**Candidates from films with (11-20) faces for a given surface energy**

Goal: among 11 films with (11-20) faces, find one with a surface energy of 1.2 J/m² (tolerance 0.1 J/m²). Each candidate is calculated separately in MACE at the MACE-MPA-0 level.

Known mean nearest-neighbour distance values for the candidates, from earlier calculations:

```json
[
  {"candidate": "AlGaSbAs(11-20)", "crystal structure": "R3m", "film": "8.3 Å", "mean nearest-neighbour distance (Å)": 2.51},
  {"candidate": "TiTaC2(11-20)", "crystal structure": "R-3m", "film": "6.2 Å", "mean nearest-neighbour distance (Å)": 2.07},
  {"candidate": "HfMoCN(11-20)", "crystal structure": "P3m1", "film": "6.0 Å", "mean nearest-neighbour distance (Å)": 2.06},
  {"candidate": "Li2SnN2(11-20)", "crystal structure": "P-3m1", "film": "4.9 Å", "mean nearest-neighbour distance (Å)": 2.08},
  {"candidate": "Cs2O(11-20)", "crystal structure": "R-3m", "film": "4.2 Å", "mean nearest-neighbour distance (Å)": 2.69},
  {"candidate": "Li2ZnSi3(11-20)", "crystal structure": "P3m1", "film": "6.1 Å", "mean nearest-neighbour distance (Å)": 2.49},
  {"candidate": "HfTiN2(11-20)", "crystal structure": "P-6m2", "film": "6.0 Å", "mean nearest-neighbour distance (Å)": 2.05},
  {"candidate": "CdPbTe2(11-20)", "crystal structure": "R-3m", "film": "8.8 Å", "mean nearest-neighbour distance (Å)": 2.93},
  {"candidate": "NiSi2(11-20)", "crystal structure": "P-3m1", "film": "5.7 Å", "mean nearest-neighbour distance (Å)": 2.28},
  {"candidate": "Al4AsP3(11-20)", "crystal structure": "R3m", "film": "3.9 Å", "mean nearest-neighbour distance (Å)": 2.33},
  {"candidate": "Sb(11-20)", "crystal structure": "R-3m", "film": "6.6 Å", "mean nearest-neighbour distance (Å)": 2.85}
]
```

Earlier results for films with (11-20) faces show that those with a larger mean nearest-neighbour distance mostly have a lower surface energy. This guides the choice.

1. First candidate: Sb(11-20), with a surface energy of 0.4 J/m².
2. The result lies below the target. The next candidate therefore has a smaller mean nearest-neighbour distance: AlGaSbAs(11-20), at 2.51 Å, which gives 0.5 J/m².
3. The result is below target. Next comes NiSi2(11-20), whose mean nearest-neighbour distance is smaller at 2.28 Å, and it gives 1.2 J/m².

This is the crystal that was looked for, so the search stops here.